## Among crystals of two elements: finding a crystal with a given band gap

The task was to find a crystal with a band gap of 5.2 eV, within 0.2 eV, among 11 crystals of two elements. Calculations used HSE06 in VASP 6.6.1, one crystal after another. A prior relaxation with r2SCAN supplied the crystal structures.

For each candidate, the mean atomic mass was known in advance. The table gives it.

| candidate | structure | mean atomic mass (u) |
|---|---|---|
| Ag3Sn | Pmmn | 111 |
| CdO2 | Pa-3 | 48 |
| BeO | P4_2/mnm | 13 |
| MgO | P4_2/mnm | 20 |
| BaSe3 | Cmcm | 94 |
| Au2As3 | C2/m | 124 |
| Ti2O | CdI2 type | 37 |
| WO3 | Cmcm | 58 |
| AuPd | R-3m | 152 |
| TlSe | NiAs type | 142 |
| La2O3 | P-3m1 | 65 |

Earlier results for crystals of two elements showed a pattern. Those with a higher mean atomic mass mostly had a smaller band gap. This guided the choice.

The search began with Ti2O, which gave 0.0 eV. Too low. The next candidate needed a lower mean atomic mass. BeO had 13 u and gave 9.1 eV. A linear estimate placed the target at a mean atomic mass of about 23 u. Among the remaining crystals, MgO was closest at 20 u. It came out at 5.1 eV. The crystal matched the target. We stopped here.